Matching a wanted ionisation energy within a set of films with (001) faces

Which of 12 films with (001) faces has an ionisation energy of 6.491 eV, within 0.200 eV? We calculate the ionisation energy one candidate at a time with HSE06@PBE in GPAW 26.7.0. These calculations start from structures that had already been relaxed with PBEsol. The candidates and their band gap, as found in earlier calculations, are these:

```
candidate        crystal structure                   film  band gap (eV)
PtI2(001)                   P2_1/c                  6.7 Å          0.857
BaSiN2(001)                   Cmce                 11.3 Å          3.074
Zr3Hf3S4O8(001)                  –  8 Å, S at the surface          3.361
ZnO(001)                 rock salt                  6.4 Å          2.474
MgTa2O6(001)              P4_2/mnm                 18.4 Å          4.698
AlGaO3(001)                   C2/m                 11.1 Å          3.679
KSbF6(001)                   Fm-3m                 13.6 Å          7.738
PbS(001)                 rock salt                  5.9 Å          2.113
SnF2(001)                 P4_12_12                  8.2 Å          4.551
C(001)                        Ia-3        6.7 Å, H-capped          3.376
SiO2(001)                   rutile                  5.4 Å          6.276
Ir2SbAsS2(001)                P2_1                 17.7 Å          1.054
```

Earlier results for films with (001) faces point to a trend. A larger band gap mostly comes with a higher ionisation energy, so we pick candidates accordingly.

The first candidate is Zr3Hf3S4O8(001), with an ionisation energy of 7.585 eV. The value is above the target. A smaller band gap is therefore sought, and ZnO(001) (2.474 eV) is calculated next, giving 6.462 eV. This crystal meets the target, and the search ends after two runs.